### Which biaxial strain in the (001) plane gives NiCu2Ag (P2) the wanted density

The goal is the biaxial strain in the (001) plane that brings the density of NiCu2Ag (P2) to 8.958 g/cm³, with a tolerance of 0.020 g/cm³. The runs use SevenNet-0 in SevenNet 0.13.0. Only the settings 0, +1.5, +3 and +4.5 % are available for runs.

The search begins at 0 %, with a result of 9.260 g/cm³. Because stretching a crystal usually lowers its density, a result that is too high points to +1.5 % as the next setting. That run gives 9.106 g/cm³.

From a linear estimate on the last two points, the target lies at about +2.9 %. The run at the nearest setting, +3 %, gives 8.959 g/cm³. The result matches the target of 8.958 g/cm³ within the tolerance, and the search stops after three runs.